The task is to find the biaxial strain in the (100) plane at which the volume per atom of TaO2F (P4_2/mmc) reaches 14.459 Å³, within 0.040 Å³. This is answered by calculations with PBEsol in VASP. Only the settings -2.4, -1.6, -0.8 and 0 % are available for the runs.

The search begins at 0 %, where the result is 15.026 Å³. The current value is too high. It is known that stretching a crystal usually gives it more volume, so the search continues with -1.6 %, which yields 14.578 Å³. The straight line through the two most recent results meets the target at roughly -2.02 %. At -2.4 %, the nearest setting available, the result is 14.357 Å³. The search ends without a setting that reaches 14.459 Å³ within the tolerance. Between the neighbouring settings -2.4 % and -1.6 % the target is crossed, but neither result is close enough. Of the two, -2.4 % comes closest with 14.357 Å³. Interpolating linearly gives about -2.03 %.